## GaIn2Sb3 (Cc): setting the lattice parameter a by share of In replaced by Al

At which share of In replaced by Al does the lattice parameter a of GaIn2Sb3 (Cc) reach 13.303 Å, within 0.030 Å? We answer this with PBE calculations in VASP. Runs are restricted to 0, 25, 50, 75 and 100 %, and no other settings can be requested.

We start at 0 % and obtain 13.735 Å. 50 % is tried next and gives 13.436 Å. It was the only direction left, because the first run used an extreme setting and its value was too high. From a linear estimate the target lies at about 72 %. Running at the nearest setting, 75 %, yields 13.297 Å. This is within the tolerance, so the search ends.

For reference, the runs described above are listed here in order of execution.

<table>
<tr><th>share replaced (%)</th><th>a (Å)</th></tr>
<tr><td>0</td><td>13.735</td></tr>
<tr><td>50</td><td>13.436</td></tr>
<tr><td>75</td><td>13.297</td></tr>
</table>